At which strain along [110] under uniaxial stress does the band gap of PbTiO3 (P4mm) reach 2.700 eV, within 0.006 eV? Calculations with r2SCANh in VASP 6.6.1 answer this. The geometries come from an earlier PBEsol relaxation. We can run at 0, +1.5, +3 and +4.5 % and at no other setting.

First result: 2.768 eV, at 0 %.

Since the first run was already at an end of the range and came out too high, all remaining settings lie on one side. +3 % is next and gives 2.699 eV. This lies close enough to the target of 2.700 eV, and the search is complete after two runs.